# Finding the biaxial strain in the (0001) plane that gave Al2Ga3InAs6 (P31m) a set volume per atom

Goal: a volume per atom of 25.2 Å³ (within 0.1 Å³) for Al2Ga3InAs6 (P31m), to be reached by adjusting the biaxial strain in the (0001) plane. All runs used MACE-MPA-0 in MACE. Runs were possible only at -0.8, 0, +0.8 and +1.6 %.

Run 1 was made at 0 % and gave 24.6 Å³. Result too low. Because stretching a crystal usually gives it more volume, the search moved to +0.8 %, which returned 24.9 Å³.

The last two results, joined by a straight line, put the target near +1.60 %. The next run was at +1.6 %, the closest available, and gave 25.2 Å³. That met the target within the tolerance. The search was closed after three runs.